**On the biaxial strain in the (111) plane needed for a given minimum direct gap in Be4Se3S (P-43m)**

Calculations with GLLB-SC in GPAW 26.7.0 are used to find at which biaxial strain in the (111) plane the minimum direct gap of Be4Se3S (P-43m) comes to 3.958 eV, within 0.020 eV. The structures used here had been relaxed beforehand with PBE. Runs could be performed at -3, -2, -1 and 0 % and at no other settings.

A first calculation at 0 % gives 4.208 eV. With the first run placed at the extreme end of the range and its result too high, the search could only move in one direction. -1 % was therefore tried next, giving 4.087 eV. A straight line through the last two runs reaches the target at about -2.1 %. The nearest available setting is -2 %, which gives 3.948 eV. Since this is within the tolerance of the target value, the search was complete after three runs.

The runs described above are collected in the table below, in the order in which they were carried out.

| strain (%) | minimum direct gap (eV) |
|---|---|
| 0 | 4.208 |
| -1 | 4.087 |
| -2 | 3.948 |